This section searches 9 films that contain tin for a work function of 4.48 eV, with a tolerance of 0.03 eV. The calculations use PBEsol in SIESTA 5.4.2 and proceed candidate by candidate. For each candidate, the mean nearest-neighbour distance is already known from previous calculations. The table below shows these values.

| candidate | crystal structure | film | mean nearest-neighbour distance (Å) |
|---|---|---|---|
| PtSn4(110) | Ccce | 5.6 Å | 2.695 |
| Pt2SiSn(100) | Pmn2_1 | 7.2 Å | 2.448 |
| WSn2(0001) | P6_222 | 5.0 Å | 2.754 |
| Au3Sn8Bi4(001) | – | 10 Å, Bi at the surface | 2.825 |
| Hf5Ga4Sn6(0001) | – | 13 Å, Ga at the surface | 2.858 |
| Ge3Sn3Cl2(10-10) | – | 11 Å, H-capped, Cl at the surface | 2.434 |
| Mg9In6Sn5(0001) | – | 13 Å, In at the surface | 3.083 |
| AuSn4(001) | Ccce | 13.3 Å | 2.807 |
| AgAu2Sn(110) | Cmcm | 10.2 Å | 2.857 |

Among films that contain tin, a larger mean nearest-neighbour distance has in earlier results mostly gone together with a smaller work function. The search draws on this tendency. We begin with AuSn4(001), which gives 4.13 eV. Too low a result points to a crystal with a smaller mean nearest-neighbour distance. The choice is WSn2(0001), with 2.754 Å. It yields 4.30 eV. A linear estimate gives a mean nearest-neighbour distance of about 2.698 Å for the target. Of the candidates left, PtSn4(110) lies closest, at 2.695 Å. It gives 4.31 eV. The value lies below the target. A smaller mean nearest-neighbour distance is called for, and Pt2SiSn(100), at 2.448 Å, gives 4.55 eV. The search ends without a match. On the results so far and the rule that guided the search, the wanted crystal should have a mean nearest-neighbour distance between 2.448 Å and 2.695 Å. None of the untried candidates lies in that range. The closest result was that of Pt2SiSn(100), at 4.55 eV.